The aim is to find the biaxial strain in the (0001) plane at which Zr3Hf2CN4 (R-3m) has a strain normal to the plane of -0.8 %, to within 0.1 %. Each run uses r2SCAN in VASP 6.6.1. Only the settings -1, -0.5, +0.5 and +1 % can be computed.

The first run, at +0.5 %, gives -0.4 %. The current result is too high, and a crystal that is stretched in a plane usually gets thinner across it. This points to +1 % as the next setting. The run there gives -0.7 %. The target was -0.8 %. This result is within the tolerance, so no further run is needed.